Among 15 crystals that contain copper, the workflow seeks one with a band gap within 0.060 eV of 1.439 eV, calculating the band gap with mBJ in VASP 6.6.1 for one candidate at a time. Crystal structures come from a prior relaxation with PBE. The mean atomic mass is available for all candidates beforehand:

| candidate | structure | mean atomic mass (u) |
|---|---|---|
| InCuSe2 | I-42d | 84.1 |
| RbMnCuS2 | I-4m2 | 53.6 |
| GaInCu2O4 | P-3m1 | 47.0 |
| NaCuH2S2 | Pccm | 25.4 |
| Cu2PbO2 | C2/c | 73.3 |
| GaCuTe2 | I-42d | 97.1 |
| CuAg2TeS3I | Cm | 78.7 |
| AlGaCu2O4 | C2/m | 36.0 |
| GaCuO2 | P6_3/mmc | 41.3 |
| ScInCu2O4 | P2/m | 43.9 |
| GaCuSe2 | I-42d | 72.8 |
| AlGa2Cu3O6 | C2/m | 37.8 |
| GaCuS2 | R3m | 49.3 |
| Cu2H2SO | Pm | 29.5 |
| SrCu2O2 | I4_1/amd | 49.3 |

In earlier results on crystals that contain copper, mean atomic masses and band gaps mostly move in opposite directions, a higher mean atomic mass going with a smaller band gap. The search relies on this.

1. The first candidate is CuAg2TeS3I, with a band gap of 1.325 eV.
2. This is too low, so the next candidate has a lower mean atomic mass: Cu2PbO2, with 73.3 u. It gives 0.589 eV.
3. The step to Cu2PbO2 led away from the target, which shows that mean atomic mass is only a rough guide. The search proceeds. Since the value is too low, the next candidate is ScInCu2O4, whose mean atomic mass is lower (43.9 u). Result: 1.450 eV.

The search stops here, since this crystal matches 1.439 eV.